**Finding the right biaxial strain in the (110) plane for the strain normal to the plane of SiGe2 (I-4m2)**

This search looks for the biaxial strain in the (110) plane that gives SiGe2 (I-4m2) a strain normal to the plane of -1.03 %, within 0.20 %. Each run is a calculation with PET-MAD-S 1.6 in UPET. The calculations could be run only at -2, -1, +1 and +2 %.

At +2 %, the first calculation yields -1.80 %. So far the value is too low. Physics tells us that a crystal that is stretched in a plane usually gets thinner across it. That points the search toward -1 %. The run there gives 0.90 %.

A linear estimate from the last two runs puts the target near +1.1 %. We run at +1 %, the nearest setting. The result is -0.90 %. That is within the tolerance, so the search ends here.